Identification among films that contain tantalum of a crystal with a given density of states near the Fermi level

The question addressed here is which of 15 films that contain tantalum reaches a density of states near the Fermi level of 1.103 states/eV per atom, with a tolerance of 0.030 states/eV per atom. It is answered by calculating the density of states near the Fermi level with PBEsol in Quantum ESPRESSO, candidate by candidate.

The mean nearest-neighbour distance of each candidate is known from earlier calculations and is listed below.

| candidate | crystal structure | film | mean nearest-neighbour distance (Å) |
|---|---|---|---|
| TaCrC2(10-10) | R-3m | 5.3 Å | 1.9253 |
| TaNbN2(100) | Imm2 | 7.3 Å | 2.1282 |
| Ta2AlCu(110) | Pmmm | 9.2 Å | 2.6940 |
| TaP(11-20) | WC type | 6.6 Å | 2.4579 |
| TaNbN(100) | P4/nmm | 4.7 Å | 2.0628 |
| Ta2WSi6(001) | C222 | 19.6 Å | 2.5451 |
| TaNbAsP(100) | Imm2 | 10.1 Å | 2.4863 |
| Ta3MoC2(10-10) | – | 11 Å, Mo at the surface | 2.1313 |
| ZrTa2C3(10-10) | P-3m1 | 8.3 Å | 2.0857 |
| Ta2W3(010) | Fmmm | 4.6 Å | 2.6347 |
| TiTaAl3Co(010) | Amm2 | 5.5 Å | 2.5872 |
| TaNbC2(100) | C2/m | 15.7 Å | 2.1696 |
| HfTaC2(110) | P4/mmm | 4.5 Å | 2.1966 |
| TaC(001) | rock salt | 8.9 Å | 2.1242 |
| Ta3CN2(010) | Ama2 | 13.5 Å | 2.0515 |

Earlier results for films that contain tantalum show that those with a larger mean nearest-neighbour distance mostly have a higher density of states near the Fermi level. This trend guides the choice of the next candidate.

The search begins with Ta2W3(010), for which the calculated density of states near the Fermi level is 1.268 states/eV per atom. Too high, so TaNbAsP(100) is tried next, with a smaller mean nearest-neighbour distance of 2.4863 Å. Its result is 0.497 states/eV per atom. The straight line defined by the last two results meets the target at a mean nearest-neighbour distance of approximately 2.6029 Å. The next calculation is therefore for TiTaAl3Co(010), whose mean nearest-neighbour distance of 2.5872 Å is the closest available, and it gives 0.875 states/eV per atom. The search ends here without a match. Judging by the results obtained so far and by the rule that guided the search, the crystal sought should have a mean nearest-neighbour distance between 2.5872 Å and 2.6347 Å, yet none of the candidates not yet computed falls within that interval. The closest value found was that of Ta2W3(010), at 1.268 states/eV per atom.